Finding the biaxial strain in the (001) plane for a target in-plane stress in KFeSe2 (C2/c)

At which biaxial strain in the (001) plane does the in-plane stress of KFeSe2 (C2/c) come to -0.30 GPa? The answer is found by calculations with PBEsol in VASP. A deviation of up to 0.06 GPa is accepted. Only the settings -1.5, -0.75, +0.75 and +1.5 % are available for runs.

Run one uses +0.75 %. It yields 0.28 GPa. The current value is too high. It is known that more stretching needs more tensile stress. The search therefore moves to -1.5 %, which gives -0.65 GPa. A linear estimate from the last two runs puts the target near -0.65 %. The closest setting that can be used is -0.75 %. It gives -0.31 GPa. This meets the tolerance. The workflow ends the search.